Search for a target density among crystals of four elements

Among 10 crystals of four elements, one with a density of 6.59 g/cm³ within 0.30 g/cm³ is sought. Candidates are calculated one after another using r2SCAN in GPAW 26.7.0.

Already known for all candidates is the mean atomic mass, shown in the table below.

| candidate | mean atomic mass (u) |
|---|---|
| HfNbW2Mo4 (P4/mmm) | 127.9 |
| NbW2CN2 (Amm2) | 83.4 |
| YTaGa3Ag3 (P-4m2) | 100.3 |
| Hf2TiGeO8 (P2) | 50.5 |
| ZrTiGe2O6 (I4mm) | 38.0 |
| GaCuHg2S4 (Ama2) | 82.8 |
| CdCu2SnTe4 (Ama2) | 108.6 |
| TaNb2AsP2 (Cm) | 83.9 |
| RbCaScN2 (P-4m2) | 39.7 |
| Hf2SiGeO8 (Cmm2) | 48.8 |

For crystals of four elements, previous results show a higher density in most cases where the mean atomic mass is higher. This relation directs the search.

TaNb2AsP2 is taken first and gives 8.48 g/cm³. Since the result is too high, Hf2TiGeO8 is chosen next for its lower mean atomic mass (50.5 u). Its calculation yields 6.72 g/cm³. This crystal is therefore the one sought, and the search ends.